Using PBE in VASP, I vary the pressure until the lattice parameter b of SiGe (C2/c) is 7.882 Å to within 0.003 Å. For this, I am restricted to runs at 0, 0.5, 1, 1.5 and 2 GPa.

Starting at 0 GPa, I get 7.940 Å. Result is too high. From physics, pressure usually shortens the lattice parameters. Next I ran 0.5 GPa, and it gave 7.922 Å. Drawing a straight line through the last two points puts the target near 1.61 GPa. At 1.5 GPa, the nearest available, the result is 7.889 Å. Closer, but not there yet. Going further in the same direction, 2 GPa gives 7.873 Å. No setting hits the target. 1.5 GPa and 2 GPa are neighbours, and 7.882 Å lies between their results, but neither is within tolerance. The closest is 1.5 GPa with 7.889 Å. A straight line between the two reaches 7.882 Å at about 1.72 GPa.